I want to find the biaxial strain in the (0001) plane at which Ge3N4 (P6_3/m) has a mean nearest-neighbour distance of 1.8507 Å, within 0.0010 Å. For this I use PBEsol in the unnamed code. Keep in mind that the only settings I am able to compute are 0, +1, +2 and +3 %.

I begin at 0 %, which gives 1.8370 Å.

Since the value is too low and stretching a crystal usually moves its atoms apart, I shift to +2 %. The result there is 1.8507 Å.

That meets the target 1.8507 Å within the tolerance, and I stop.